For WMo3C4 (P6_3/mmc), we search for the biaxial strain in the (0001) plane that gives a mean nearest-neighbour distance of 2.1977 Å within 0.0020 Å. The calculations use PET-OMAD-S in UPET. The available settings are -2.4, -1.2, 0, +1.2 and +2.4 %, and no others.

The first run, at 0 %, gives 2.1888 Å. So far the result is too low, and stretching a crystal usually moves its atoms apart. The search therefore continues with +1.2 % and obtains 2.1979 Å. The result meets the target within the tolerance, and the search stops after two runs.